## Locating the biaxial strain in the (11-20) plane at which AlGaBAs3 (P3m1) reached the desired band gap

The search concerned AlGaBAs3 (P3m1): at which biaxial strain in the (11-20) plane would its band gap be 0.414 eV, within 0.020 eV? It was carried out with r2SCAN in GPAW 26.7.0. The calculations started from structures that had already been relaxed with PBEsol. Only the settings 0, +1, +2 and +3 % were open to calculation.

The first run, at 0 %, gave 0.513 eV. The first run used the extreme setting at one end of the available range, and its value was already too high. Only settings on one side of it could therefore bring the value down, and the next run used +2 %, which gave 0.318 eV. By a linear estimate through the last two points, the target lay at about +1.0 %. At +1 %, the nearest setting that could be used, the result was 0.420 eV. With this value inside the tolerance, the search was complete after three runs.